**Searching crystals of space group P6/mmm for a target mean nearest-neighbour distance**

We are looking for a crystal among 11 crystals of space group P6/mmm whose mean nearest-neighbour distance is 2.620 Å, give or take 0.010 Å. Each candidate is calculated separately with PET-OMat-S in UPET. The following table gives the known mean atomic mass for each candidate.

```
candidate  mean atomic mass (u)
NdPt5                    186.61
TiGa2                     62.44
CaZn5                     61.16
Mg2CrB6                   18.39
In2Ni3Au                 100.45
LaPd2Ge3                  94.94
Zn2Bi                    113.25
HfCo6Ge6                  74.45
BaSi2                     64.50
CaPd5                     95.36
YP2                       50.28
```

Among crystals of space group P6/mmm, a higher mean atomic mass mostly goes with a larger mean nearest-neighbour distance, according to earlier results. That helps us decide which candidate to try.

For Mg2CrB6, the first crystal we try, the result is 1.970 Å.

The value is below the target, so we go to a higher mean atomic mass. Zn2Bi, with 113.25 u, gives 2.786 Å.

The last two results give a linear estimate of about 93.95 u for the mean atomic mass. Of the crystals still left, LaPd2Ge3 is closest at 94.94 u. Its result is 2.784 Å.

Since the result is too high, the next candidate should have a lower mean atomic mass. We take BaSi2 (64.50 u) and get 2.768 Å.

To bring the result down, we choose YP2, whose mean atomic mass of 50.28 u is lower. Its result is 2.613 Å.

This is the crystal we were looking for, so the search stops here.